## Exercise: the mean nearest-neighbour distance of Zn3AlPt3Sn (Amm2) as a function of the pressure

Using MACE and MACE-MPA-0, we search for the pressure at which Zn3AlPt3Sn (Amm2) reaches a mean nearest-neighbour distance of 2.6004 Å within 0.0020 Å. Calculations are available only at the following settings: 0, 3, 6 and 12 GPa.

Starting at 0 GPa, the calculation yields 2.6111 Å. Recall that pressure usually brings the atoms closer together. The value so far being too high, the next run takes 6 GPa, and the result is 2.5936 Å. A straight line through the last two runs reaches the target at about 3.7 GPa. The nearest available setting is 3 GPa, which gives 2.6018 Å. We have reached the target of 2.6004 Å within the tolerance, so we stop.